Determination of the biaxial strain in the (0001) plane at which SrHfFe2O6 (R3) attains a target volume per atom

The question addressed here was at which biaxial strain in the (0001) plane the volume per atom of SrHfFe2O6 (R3) would equal 11.745 Å³ to within 0.020 Å³. It was answered with r2SCAN calculations in VASP. The grid of settings comprised 0, +1, +2 and +3 % only.

The first run, at +1 %, gave 11.893 Å³. Because stretching a crystal usually gives it more volume, and the result up to that point was too high, 0 % was chosen next. It gave 11.757 Å³. The result met the target of 11.745 Å³ within the tolerance, so no further runs were made.